Among 13 crystals of space group C2/m that contain oxygen, we look for one with a minimum direct gap of 2.883 eV, within 0.100 eV. Each candidate is calculated in turn, using LDA in CP2K. The geometries used here come from an earlier relaxation with PBEsol.

The candidates and their known mean atomic masses are as follows.

```
candidate  mean atomic mass (u)
Al2O3                     20.39
Mg4ZnO5                   24.26
La2YCu3O6                 54.45
AlGaO3                    28.94
ScAlO3                    23.99
ScAlCu2O4                 32.88
ScInO3                    41.55
ZrTiO4                    33.85
SnSiO4                    35.13
GeSn3O8                   46.40
KSc2AgO4                  37.61
NaSc2AgO4                 35.60
PbGeO3                    65.57
```

The choice is guided by what earlier results show for crystals of space group C2/m that contain oxygen, namely that a higher mean atomic mass mostly comes with a smaller minimum direct gap.

For the first candidate, Mg4ZnO5, the calculation gives 3.706 eV. The value exceeds the target, so we turn to a crystal with a higher mean atomic mass. For ZrTiO4, at 33.85 u, the result is 3.302 eV. A straight line through the last two results puts the target at a mean atomic mass of about 43.80 u. Of the candidates left, ScInO3 comes nearest (41.55 u), and it gives 2.874 eV. The calculation for ScInO3 gives 2.874 eV, which is within the tolerance. The search took three runs.